Which of 12 crystals that contain hafnium has a longitudinal speed of sound of 7.81 km/s, within 0.10 km/s? You calculate the longitudinal speed of sound for one candidate at a time with PET-OMAD-S in UPET. The mean atomic mass is known for all candidates and appears in the following table.

| candidate | mean atomic mass (u) |
|---|---|
| Hf2TiB6 (R-3m) | 52 |
| HfTiCN (Cm) | 63 |
| HfNbSi4 (F222) | 64 |
| Hf3CN2 (I4/mmm) | 96 |
| HfVB4 (Immm) | 45 |
| Hf5Pt3Si8 (Pm) | 106 |
| Hf3Nb2CN4 (R-3m) | 79 |
| ZrHfN (Pmn2_1) | 95 |
| Hf2NbC2N (I4mm) | 81 |
| HfTiB4 (Pmmm) | 45 |
| HfTa2NbC4 (Pmm2) | 85 |
| HfTa3C4 (P4/mmm) | 96 |

Earlier results for crystals that contain hafnium show that a higher mean atomic mass mostly goes with a lower longitudinal speed of sound. We use this to choose the next candidate.

First you compute Hf5Pt3Si8 and get 4.46 km/s. Since the value falls short of the target, HfVB4 comes next, with a lower mean atomic mass of 45 u. It gives 7.88 km/s. The value is close enough to 7.81 km/s, so this crystal is the answer.